**Finding the share of Zn replaced by Cd that gives Zn2SeS (R3m) the wanted lattice parameter b**

We want the share of Zn replaced by Cd at which Zn2SeS (R3m) has a lattice parameter b of 4.02 Å, give or take 0.02 Å. I used PBE in VASP to find it. Any run would have to use one of 0, 25, 50, 75 and 100 %.

At 100 %, the first result is 4.29 Å. Since the first run already used a setting at the end of the range, there was nowhere to go but back. Its value had been too high. I moved to 75 %. That run gives 4.19 Å.

The linear estimate from the last two runs is about 32 %. I used 25 %, the closest setting, and got 4.02 Å. That is within the tolerance, so the search stops here.